Among 12 crystals that contain silicon, one with an elastic constant C44 of 113.78 GPa, within 6.00 GPa, was sought. Each candidate was calculated in turn with PET-MAD-S 1.6 in UPET.

The table below lists the volume per atom of each candidate, taken from earlier calculations.

| candidate | structure | volume per atom (Å³) |
|---|---|---|
| SiGe4SnN8 | R3m | 10.155 |
| Si3Ge9Sn4 | P3m1 | 25.324 |
| Si4SnC5 | I-4m2 | 11.382 |
| ZnSiO3 | R-3 | 8.948 |
| Si4GePbN8 | R3m | 9.638 |
| Cu2HgSiSe4 | I-42m | 22.565 |
| Ti2SiC | R-3m | 13.041 |
| PdPtSi | half-Heusler | 15.309 |
| ZrSi4C5 | I-4 | 11.373 |
| MoSiGe | I4mm | 14.116 |
| TiNbSi2 | P4/mmm | 16.518 |
| TaSi | I4_1md | 16.856 |

Among crystals that contain silicon, earlier results had shown that the elastic constant C44 was mostly lower where the volume per atom was larger. The candidates were picked with this in mind.

The first candidate was MoSiGe, with an elastic constant C44 of 174.90 GPa. Too high, so the search moved to a larger volume per atom, choosing TaSi at 16.856 Å³. It gave 112.91 GPa. That result was within the tolerance, and the search among the crystals ended with this one.